Aim: among 8 crystals that contain lead, find one with an elastic constant C44 of 74 GPa, within 3 GPa. Candidates are calculated one by one with PET-OMat-S in UPET 0.3.1.

Earlier calculations give the mean nearest-neighbour distance of each candidate:

| candidate | mean nearest-neighbour distance (Å) |
|---|---|
| PtPb2 (I4/mcm) | 2.994 |
| Si5SnPbC5 (P3) | 1.999 |
| Fe2SnPbO6 (P4/mmm) | 2.101 |
| VNi2Pb (Heusler) | 2.663 |
| Ge2Pb3C (I-4m2) | 2.589 |
| ZnPb2SeS2 (P-3m1) | 2.837 |
| Cd7Pb (P4/mmm) | 3.192 |
| InPb3 (Fm-3m) | 3.427 |

Earlier results for crystals that contain lead show that a larger mean nearest-neighbour distance mostly goes with a lower elastic constant C44, which guides the choice.

Starting with ZnPb2SeS2, the calculated elastic constant C44 is 18 GPa. Since the result falls short of the target, the next candidate is chosen with a smaller mean nearest-neighbour distance. This is Si5SnPbC5, with a mean nearest-neighbour distance of 1.999 Å, and its calculation yields 89 GPa. From the last two results, a straight line points to a mean nearest-neighbour distance near 2.176 Å. Fe2SnPbO6 is nearest among those left, with 2.101 Å, and gives 74 GPa. This crystal is the one the search was looking for.